**Finding the isotropic strain that gives Ag2O (Pn-3m) the volume per atom we want**

At which isotropic strain does Ag2O (Pn-3m) reach a volume per atom of 18.65 Å³, within 0.08 Å³? I worked this out with PBEsol calculations in the unnamed plane-wave code. Keep in mind that the calculations can only be done at 0, +0.6, +1.2, +1.8, +2.4 and +3 %.

First I tried 0 % and got 17.38 Å³. With the current value too low, and given that a stretched lattice has more volume per atom, the sensible next step was +1.8 %. It produced 18.33 Å³. The last two runs, joined by a straight line, point to roughly +2.41 %. I used +2.4 %, the closest available, and it gave 18.66 Å³. That was close enough, so the search ended after three runs.